### Finding the strain along [010] under uniaxial stress that gives WSiGe (Ibam) a chosen transverse strain

At which strain along [010] under uniaxial stress does the transverse strain of WSiGe (Ibam) reach -0.15 %, within 0.03 %? Calculations with r2SCAN in VASP 6.6.1 answer this. For this question the available settings are -2.4, -1.2, +1.2 and +2.4 %. No other values can be computed.

The result of the first run, at +2.4 %, is -0.30 %. Here the value is too low, and a crystal that is stretched in one direction usually shrinks across it. This points to -1.2 % as the next setting, which yields 0.17 %. A straight line through the last two runs reaches the target at about +1.3 %. The nearest available setting is +1.2 %, which gives -0.15 %. The target, -0.15 %, is reached within the tolerance, so the search ends.